**MgZn5O6 (R3): the biaxial strain in the (0001) plane for a given mean nearest-neighbour distance**

The question is which biaxial strain in the (0001) plane brings the mean nearest-neighbour distance of MgZn5O6 (R3) to 1.9598 Å within 0.0010 Å. It is answered by runs with rigid-ion Morse in LAMMPS. The available settings are limited to -2, -1, 0, +1 and +2 %.

The search begins at 0 %, which gives 1.9629 Å. So far the value is too high. It is known that stretching a crystal usually moves its atoms apart. This points to -2 % as the next setting. The result is 1.9510 Å. Since the target falls between the values at -2 % and 0 %, a run at -1 % follows. It gives 1.9569 Å. Neither -1 % nor 0 % gives a result within the tolerance. They are neighbours, and 1.9598 Å lies between their results. The nearest is -1 %, with 1.9569 Å. A straight line between the two reaches the target at about -0.5 %.